Among 10 crystals that contain sulfur, the search is for one with a minimum direct gap of 2.326 eV within 0.070 eV, using vdW-DF-C09 calculations in SIESTA, one candidate at a time. The table below lists the mean atomic mass, already known, for each candidate.

| candidate | structure | mean atomic mass (u) |
|---|---|---|
| LiBiS2 | Amm2 | 70.0 |
| HfPtS4 | P2/m | 83.6 |
| Ge2As2Te4S | R3m | 93.1 |
| Mg2SO | P4/mmm | 24.2 |
| Hf3PtSe5S3 | P3m1 | 101.8 |
| ZrSeS | P3m1 | 67.4 |
| MoS2 | R3m | 53.4 |
| Mg2SeS | P3m1 | 39.9 |
| W2TeS3 | P3m1 | 98.6 |
| Al4Se3S | P3m1 | 47.1 |

Guiding the choice is a trend seen in earlier results for crystals that contain sulfur, where a higher mean atomic mass mostly goes with a smaller minimum direct gap.

A first calculation, for W2TeS3, yields a minimum direct gap of 1.095 eV. With the result too low, MoS2 is chosen for its lower mean atomic mass of 53.4 u. It yields 1.802 eV. Since the result is below the target, the next candidate has a lower mean atomic mass. The choice is Mg2SeS (39.9 u), which gives 2.641 eV. The last two results, joined by a straight line, point to a mean atomic mass near 45.0 u. Next is Al4Se3S, whose mean atomic mass of 47.1 u is closest, and it gives 2.173 eV. After four runs, the screen ends without a match. Going by the results so far and the rule that guided the search, the wanted crystal should have a mean atomic mass between 39.9 u and 47.1 u, yet none of the untried candidates falls in that range. The closest result was that of Al4Se3S, with 2.173 eV.